Target: a minimum direct gap of 3.377 eV, within 0.100 eV. The candidates are 15 crystals that contain selenium. Their minimum direct gap is calculated one by one with MS2 in VASP 6.6.1. The structures used here come from an earlier relaxation with r2SCAN. Each candidate's mean atomic mass is given in the following table.

| candidate | structure | mean atomic mass (u) |
|---|---|---|
| Na2Se | antifluorite | 41.7 |
| MgPbSeS | P-6m2 | 85.6 |
| Mg2PbSe2S | Cmc2_1 | 74.3 |
| YVSe4 | I4_1/amd | 76.0 |
| Mg4Te3Se | P-4m2 | 69.9 |
| GaAgSe2 | P3m1 | 83.9 |
| Pb3Te2Se | P-3m1 | 159.3 |
| Pb5Te2Se3 | R-3m | 152.8 |
| Mg2SeS | P3m1 | 39.9 |
| Cd6HgTe6Se | Cm | 122.8 |
| Ca4Te3Se | P-4m2 | 77.8 |
| ZnSe | wurtzite | 72.2 |
| Pb2SeS | R-3m | 131.4 |
| Zn4Te3Se | P-4m2 | 90.4 |
| SiPb2Se4 | P2_1/c | 108.3 |

Earlier results for crystals that contain selenium show a trend. Those with a higher mean atomic mass mostly have a smaller minimum direct gap. This guides the choice. The rule applies only to crystals that contain selenium.

Na2Se is calculated first. Its minimum direct gap is 2.647 eV. The value falls short. A lower mean atomic mass should help. Mg2SeS has 39.9 u and gives 3.368 eV. That is the crystal looked for. No further candidates are needed.